## Selecting among crystals that contain phosphorus by shear modulus

Calculations with MACE-MPA-0+D3(BJ) in MACE are run on one candidate at a time to find which of 9 crystals that contain phosphorus has a shear modulus of 45.0 GPa, within 0.9 GPa.

Earlier calculations give the formation energy of each candidate, and these values are listed in the following table.

| candidate | structure | formation energy (eV/atom) |
|---|---|---|
| CuSbPBr | P3m1 | -0.17 |
| Al3Ga3P5N | Cm | -0.46 |
| InPO4 | I4_1/amd | -2.21 |
| Al2PN | P3m1 | -0.81 |
| GaB3PN3 | Pmm2 | -0.39 |
| In2AsP | R3m | -0.18 |
| Ga5AsP4 | Cm | -0.40 |
| Ga3In3Sb4P2 | Cm | -0.11 |
| Al2GaSbAsP | P1 | -0.32 |

In earlier results for crystals that contain phosphorus, a lower shear modulus mostly appears together with a higher formation energy, and the search used this relation to decide which candidates to calculate.

The search begins with In2AsP, and the calculation gives 23.7 GPa. The result is too low. A crystal with a lower formation energy is chosen next, namely Al2PN, with -0.81 eV/atom, and the calculation gives 44.8 GPa. That result matches the target of 45.0 GPa, so this crystal is the one that was sought.